The question for SiC (zinc blende) is at which shear strain between [110] and [001] its band gap reaches 2.215 eV, within 0.006 eV. We answer it with HSE06 calculations in VASP 6.6.1. The crystal structures used here had been relaxed beforehand with r2SCAN. We cannot choose the setting freely, because runs are possible only at 0, +0.75, +1.5 and +2.25 %.

We start at 0 % and obtain 2.251 eV. Since the first run, made at the end of the range, gave a value that was too high, every setting that could lower it lies on the same side. We take +0.75 % next and find 2.214 eV. This agrees with the target within the tolerance, which concludes the search. Between the runs, an interpolation places the exact value of 2.215 eV at about +0.730 %.